## Finding a crystal with a target density among crystals of space group Amm2 that contain nickel

The aim is to find, among 9 crystals of space group Amm2 that contain nickel, one with a density of 8.585 g/cm³ to within 0.200 g/cm³. Each candidate is calculated in turn with MACE-MPA-0 in MACE.

The table below lists the mean atomic mass of each candidate, which is already known:

```
candidate    mean atomic mass (u)
Ti3CdNi3Si2                 54.25
Ga2NiAg                     76.50
Ni2Cu3AgSn2                 81.66
Hf3Ti3Al2Ni                 87.97
Ni2Pd4Ge3                   84.55
Ni2Pd4Sn3                   99.91
Fe3Ni2Re3                  105.44
In2Ni2CuAg                  86.41
NiIrSi                      93.00
```

In earlier results for crystals of space group Amm2 that contain nickel, the mean atomic mass and the density mostly rose together, with a higher mean atomic mass matching a higher density. This informs which candidate comes next.

The first candidate is In2Ni2CuAg, and its density comes out as 7.992 g/cm³. Too low. The next choice is NiIrSi, whose mean atomic mass of 93.00 u is higher, and its result is 11.998 g/cm³. From the last two results, a linear estimate points to a mean atomic mass of roughly 87.39 u. Among those left, Hf3Ti3Al2Ni is closest with 87.97 u. It returns 8.175 g/cm³. Status: no match found. The rule guiding the search, together with the results so far, puts the required mean atomic mass between 87.97 u and 93.00 u. None of the candidates not yet computed lies there. Closest result: Hf3Ti3Al2Ni, with 8.175 g/cm³.